Search among arsenic-doped crystals for a given substitution energy

This search covers 15 arsenic-doped crystals. It seeks a substitution energy of 4.832 eV (tolerance 0.200 eV) and calculates it with MACE-MPA-0 in MACE for one candidate at a time.

Known change in volume per atom of the candidates, from earlier calculations, is listed below.

| candidate | crystal structure | defect | change in volume (%) |
|---|---|---|---|
| ZrHfTiN3 | P3m1 | As-doped, cell of 24 atoms | 5.42 |
| FeSe2 | Pnnm | As-doped, cell of 24 atoms | 0.02 |
| VSi2 | P6_422 | As-doped, cell of 27 atoms | 0.68 |
| Ga2Ag2Te3S | C2 | As-doped, cell of 32 atoms | −1.44 |
| InP | rock salt | As-doped, cell of 54 atoms | 0.37 |
| Cd2SeS | P3m1 | As-doped, cell of 36 atoms | 0.29 |
| Ge | Ia-3 | As-doped, cell of 32 atoms | 0.07 |
| Nb4Co4Sn3Pb | P-43m | As-doped, cell of 24 atoms | −1.48 |
| La2O3 | P-3m1 | As-doped, cell of 30 atoms | 6.95 |
| Zn3Se2S | P3m1 | As-doped, cell of 24 atoms | 0.16 |
| Ca2Au2Pb | P4/mbm | As-doped, cell of 30 atoms | −0.95 |
| SiGe4Sn | P2_1 | As-doped, cell of 36 atoms | −1.29 |
| TaNbN | P31m | As-doped, cell of 27 atoms | 4.19 |
| Li3SbTe4 | P-43m | As-doped, cell of 32 atoms | −3.56 |
| Ti3Co3SiGe2 | P-6 | As-doped, cell of 27 atoms | −0.30 |

Among arsenic-doped crystals, a larger change in volume per atom has mostly gone with a higher substitution energy in earlier results, and the choice follows this.

The search starts with As-doped Li3SbTe4, which gives 1.271 eV. The result falls short, so the search moves to a larger change in volume per atom: As-doped VSi2 (0.68 %) yields 0.834 eV. Against the rule of thumb, As-doped VSi2 moved the result away from the target, so change in volume per atom alone does not decide. The search continues. To bring the value up, As-doped La2O3 follows, whose change in volume per atom of 6.95 % is larger. Result: 4.961 eV. This is the crystal the search was for, and no further candidate is checked.